We want the biaxial strain in the (0001) plane at which the band gap of Al2GaInO6 (R3) comes to 4.519 eV, give or take 0.020 eV. Calculations with HSE06@PBE in GPAW 26.7.0 should tell us. We did not relax the structures in this step. That had already been done with PBE. The choice is restricted to the settings we can actually run, which are -0.8, 0, +0.8 and +1.6 %.

The first run, at 0 %, gives 4.478 eV. Too low so far. One run is not enough to know which way to go, so a second one at +0.8 % follows, giving 4.367 eV.

Since the result moved the wrong way, we go to the other side, at -0.8 %, and get 4.585 eV. Bottom line: no available setting meets the tolerance. The results for neighbours -0.8 % and 0 % sit on either side of 4.519 eV. The nearer one is 0 %, at 4.478 eV, and a straight-line fit between the two reaches the target at about -0.31 %.

Here is the full list of runs described above, in order:

| strain (%) | band gap (eV) |
|---|---|
| 0 | 4.478 |
| 0.8 | 4.367 |
| -0.8 | 4.585 |